For Ge (P6_3/mmc), the band gap depends on the thickness of a hydrogen-capped film with (0001) faces. The aim is a band gap of 0.37 eV, within 0.03 eV. We calculate it with rSCAN in GPAW. The crystal structures had been relaxed beforehand with PBE. The choice of setting is limited. A run can be made at 6.7, 10.1, 13.4 and 16.8 Å only.

The search starts at 13.4 Å, which gives 0.23 eV. So far the value is too low. To learn which way to go, we calculate at 6.7 Å as well. This gives 0.66 eV. The results at 6.7 Å and 13.4 Å bracket the target. We choose 10.1 Å, which lies between them. The value is 0.36 eV. This lies within the tolerance of the target, so the search ends.